At which biaxial strain in the plane normal to [001] does the volume per atom of BeTe (zinc blende) reach 22.33 Å³, within 0.04 Å³? Calculations with r2SCAN in the unnamed plane-wave code answer this. The choice is limited to -3, -1.5, -1, -0.5 and 0 %, since runs are possible only there.

The first result, at 0 %, is 22.63 Å³.

So far the result is too high, and stretching a crystal usually gives it more volume. The search therefore continues with -0.5 %, giving 22.49 Å³.

A straight line through the last two runs reaches the target at about -1.07 %. The nearest available setting, -1 %, gives 22.34 Å³.

The search therefore ends, since the result is within the tolerance.